### Tuning the transverse strain of LiNbO3 (R3c) by strain along [0001] under uniaxial stress

This section records a search for the strain along [0001] under uniaxial stress at which the transverse strain of LiNbO3 (R3c) equals 0.21 % to within 0.04 %. All runs used PBEsol in VASP. My runs can be set up at -1.6, -0.8, +0.8 and +1.6 % and nowhere else.

At -1.6 %, the first run gives 0.44 %. The current value is too high. From physics, a crystal that is stretched in one direction usually shrinks across it. The next setting is therefore -0.8 %, and there the value is 0.22 %. With this result the search is finished, after two runs in total.